### Target density of LaAgSeO (I4_1md): search over pressure

Sought: the pressure that gives LaAgSeO (I4_1md) a density of 7.686 g/cm³, within 0.030 g/cm³. All runs were made with PBEsol in Quantum ESPRESSO. No settings other than 0, 2, 4 and 6 GPa were considered in the calculations.

The first run, at 0 GPa, gives 7.257 g/cm³. The next run used 4 GPa, which gave 7.610 g/cm³. This setting was chosen on the side indicated by physics, since pressure raises the density and the preceding value was too low. The last step was in the right direction but insufficient, so the search is continued at 6 GPa, where 7.760 g/cm³ is obtained. The closest result, 7.760 g/cm³, was obtained with 6 GPa, but it lies outside the tolerance, as does the result for the other neighbouring setting. Of the two settings, 4 GPa and 6 GPa, neither reaches 7.686 g/cm³, which lies between their results. Linear interpolation gives about 5.0 GPa.

For reference, all runs are collected below in the order in which they were performed.

| pressure (GPa) | density (g/cm³) |
|---|---|
| 0 | 7.257 |
| 4 | 7.610 |
| 6 | 7.760 |